Finding the thickness of a film with (110) faces that gives CdTe (zinc blende) a set band gap

At which thickness of a film with (110) faces does the band gap of CdTe (zinc blende) come to 2.27 eV? We accept results within 0.01 eV. The calculations use HSE06 in VASP. The structures used here come from an earlier relaxation with PBEsol. The runs are limited to 7, 9.3, 11.6 and 13.9 Å.

At 11.6 Å, the first run gives 2.14 eV. The value is too low. With only one run, we do not know which direction helps. We try 13.9 Å next and get 2.07 eV.

The result moved away from the target. We turn around and run at 9.3 Å. It gives 2.27 eV. This is within the tolerance of the target, so the search ends.